Which of 8 films with (11-20) faces has an ionisation energy of 6.760 eV, within 0.030 eV? To answer this, the ionisation energy is computed for each candidate in turn, with HSE06 in VASP. The crystal structures were relaxed beforehand with PBE, a different method from the one used for these values.

The table below lists the band gap of each candidate as obtained in earlier calculations.

| candidate | crystal structure | film | band gap (eV) |
|---|---|---|---|
| ScAgS2(11-20) | R3m | 5.6 Å | 2.76 |
| Al2Ga3P5(11-20) | R3m | 7.8 Å | 2.06 |
| MgCdTe2(11-20) | R3m | 7.0 Å | 2.62 |
| ZnHgSeS(11-20) | R3m | 8.3 Å | 2.05 |
| Cd2AsBr(11-20) | P3m1 | 9.0 Å | 1.52 |
| Mg4TeSe3(11-20) | R3m | 4.3 Å | 3.74 |
| Pb3TeSeS(11-20) | P3m1 | 6.6 Å | 1.18 |
| AlIn2P3(11-20) | P3m1 | 6.2 Å | 1.37 |

Among films with (11-20) faces, earlier calculations indicate that those with a larger band gap generally also have a higher ionisation energy, and the selection was made on this basis.

The search begins with Cd2AsBr(11-20), which gives 5.536 eV. The value falls short of the target. The next candidate therefore has a larger band gap: Mg4TeSe3(11-20), at 3.74 eV, which gives 6.739 eV. As the result lies within the tolerance, the search ended with this crystal.